# Which thickness of a film with (001) faces puts the mean nearest-neighbour distance of LiF (rock salt) where I want it

Using LDA in Quantum ESPRESSO, I vary the thickness of a film with (001) faces until the mean nearest-neighbour distance of LiF (rock salt) is 1.933 Å to within 0.001 Å. Runs are possible at 5.9, 9.8, 13.7 and 17.6 Å and at no other setting.

Starting at 17.6 Å, I get 1.944 Å. My starting point was already at the end of the range, and the result there was too high. That leaves only one direction to go, so the next run was 9.8 Å, which gave 1.937 Å. The last step went the right way but not far enough, so I went further, to 5.9 Å. It gives 1.933 Å. Good enough: the result is within tolerance, and I made three runs in total.

Below is each run I described above, listed in the order of running.

| thickness (Å) | mean nearest-neighbour distance (Å) |
|---|---|
| 17.6 | 1.944 |
| 9.8 | 1.937 |
| 5.9 | 1.933 |